Finding the biaxial strain in the (10-10) plane that gives TiNb3CN3 (R3m) a chosen density

We want the biaxial strain in the (10-10) plane that brings the density of TiNb3CN3 (R3m) to 8.05 g/cm³, to within 0.02 g/cm³. Calculations with PBEsol in VASP 6.6.1 are used to find it. In this workflow the setting can take the values -4.5, -3, -1.5 and 0 % and nothing in between.

The search begins with a run at 0 %, which gives 7.62 g/cm³. The next run uses −1.5 %. It was chosen because the value so far is too low and because stretching a crystal usually lowers its density. The result is 7.76 g/cm³.

Fitting a straight line to the last two runs places the target at about −4.6 %. We take −4.5 %, the nearest available setting, which yields 8.04 g/cm³. The result is within the tolerance, which ends the search.